Aim of this experiment: find the share of S replaced by Se that brings the band gap of SnS2 (I-42d) to 1.729 eV (tolerance 0.040 eV). Method: PBEsol, as implemented in VASP. The runs can only be carried out at the following settings: 0, 25, 62.5, 87.5 and 100 %.

We start at 100 % and obtain 0.990 eV. The first run used a setting at one end of the available range, and its result came out too low. Only settings on one side are left to try, so the next run uses 62.5 %. It gives 1.214 eV. The last change helped but did not go far enough. Going on to 25 % gives 1.505 eV. Since the last step moved toward the target but fell short, we continue in the same direction to 0 %, which yields 1.750 eV. This lies within the tolerance around the target of 1.729 eV, so the search ends after four runs. For reference, interpolation between the runs gives about 2.1 % for exactly 1.729 eV.